Our question is at what pressure the lattice parameter a of Sr2ZrTiO6 (P4/mmm) reaches 5.709 Å, allowing a tolerance of 0.003 Å. To answer it, we run calculations with PBE in VASP. Only 0, 1.5, 3 and 6 GPa are available as settings for the runs, and any answer must be chosen from among them.

We begin with a first run at 3 GPa, which gives 5.691 Å.

Because the current value is too low, we need to push it the other way. Here a basic physical fact helps: pressure usually shortens the lattice parameters. Following it, we choose 0 GPa and obtain 5.725 Å.

If we draw a straight line through the two most recent results, it meets the target near 1.4 GPa. We therefore run at 1.5 GPa, the closest available setting, and get 5.708 Å.

That result is close enough to the target, 5.709 Å, and the search ends after three runs.